## The biaxial strain in the (0001) plane at which K2PtC2 (P-3m1) reaches a desired density

This search asks which biaxial strain in the (0001) plane gives K2PtC2 (P-3m1) a density of 4.359 g/cm³, to within 0.020 g/cm³. Each step is a PET-OMat-S+D3(BJ) calculation in UPET. Only the settings -2, -1, 0, +1 and +2 % are available for calculation.

We start at 0 % and obtain 4.204 g/cm³. So far the result is too low, and physics points the way: stretching a crystal usually lowers its density. The search therefore tries -2 % and obtains 4.373 g/cm³. That is within the tolerance, so the search stops here.